Searching among crystals of space group P31m for a target volume per atom

Which of 8 crystals of space group P31m has a volume per atom of 9.88 Å³, to within 0.30 Å³? We calculate the volume per atom with optB88-vdW in SIESTA, one candidate at a time. As a guide, the following table lists the mean atomic mass of each candidate, which is known beforehand.

```
candidate	mean atomic mass (u)
MgZn5O6	37
AlB5N6	14
Mg5ZnO6	24
Sc2Al3InN6	31
Mg3SiGe2P3N3	32
Mg3Si2GeP3N3	28
ScAl3In2N6	37
Al5BN6	19
```

We choose with a rule drawn from earlier results for crystals of space group P31m: a higher mean atomic mass mostly means a larger volume per atom. The first candidate is Mg3Si2GeP3N3, with a volume per atom of 16.65 Å³. The value exceeds the target, so we turn to a crystal with a lower mean atomic mass. For AlB5N6, at 14 u, the result is 6.75 Å³. A straight line through the last two results puts the target at a mean atomic mass of about 18 u. Of the candidates left, Al5BN6 comes nearest (19 u), and it gives 9.87 Å³. With 9.87 Å³, Al5BN6 meets the target of 9.88 Å³, after three runs.